## Screening crystals of four elements by Young's modulus

The task is to find which of 9 crystals of four elements comes to a Young's modulus of 29.1 GPa, allowing 7.0 GPa. The candidates are calculated with PET-OMat-S+D3(BJ) in UPET 0.3.1, one at a time.

The table below lists the mean nearest-neighbour distance of each candidate, taken from earlier calculations.

| candidate | structure | mean nearest-neighbour distance (Å) |
|---|---|---|
| GaB3PN3 | Pmm2 | 1.55 |
| Cd4TeSeS2 | Cm | 2.60 |
| Mg3Zn5Te2Se6 | P1 | 2.50 |
| Li2TiWO6 | R3 | 1.90 |
| Si4GeSnN8 | Pm | 1.76 |
| Bi2SeSCl2 | Pmc2_1 | 2.78 |
| BiSbTeSe2 | P2/m | 2.90 |
| K3Cr2CuO8 | P-3m1 | 1.92 |
| Li2ZrSeO6 | R3 | 1.87 |

For crystals of four elements, previous calculations suggest that a larger mean nearest-neighbour distance usually goes together with a smaller value of the Young's modulus. The search made use of this trend. For the first candidate, Li2ZrSeO6, the calculated Young's modulus is 220.9 GPa. The value is too high. The next choice is therefore Bi2SeSCl2, which has a larger mean nearest-neighbour distance of 2.78 Å, and its result is 25.5 GPa. This result is close enough to the target of 29.1 GPa, so the search ends with this crystal after two runs.